The target is a lattice parameter c of 3.616 Å for ZnNiCu2 (P4/mmm). A deviation of up to 0.002 Å is acceptable. We change the pressure and calculate with PBEsol in VASP. Keep in mind that only a few settings are available. They are 0, 1.5, 3, 4.5 and 6 GPa.

Let us start with 6 GPa. The result is 3.606 Å. The current value is too low. Here the physics helps, since pressure usually shortens the lattice parameters. The next setting is therefore 3 GPa. It gives 3.625 Å. The last two runs define a straight line. That line hits the target near 4.4 GPa. We run at 4.5 GPa, the nearest setting, and obtain 3.615 Å. This is within the tolerance. So the search stops here.